At what biaxial strain in the (110) plane does the maximum instantaneous d-shell moment of Mn2AlCo (F-43m) come to 3.459 μB, within 0.008 μB? To find out, we ran PBEsol+DMFT calculations in w2dynamics 1.1.5 on the bands of Quantum ESPRESSO 7.5 at several settings. Structure relaxation was done separately with r2SCAN before the calculations shown here. The calculations assume a paramagnet at 600 K. Because runs can only be done at -1.5, -0.75, 0, +0.75 and +1.5 %, the question has to be settled at one of these settings.

The search begins at 0 %, where the value is 3.418 μB. That is below the target. To see which way the value moves, we also ran at -1.5 % and obtained 3.310 μB. A linear estimate based on the last two runs suggests about +0.57 %, so the next run is at +0.75 %, which comes out at 3.444 μB. The value changed the right way but fell short, so we push on to +1.5 %, which yields 3.482 μB. Between the neighbouring settings +0.75 % and +1.5 % the result passes the target of 3.459 μB, yet neither of them lands within the tolerance. The closest we can get is +0.75 %, which gives 3.444 μB. A linear estimate between the two places the target at about +1.05 %.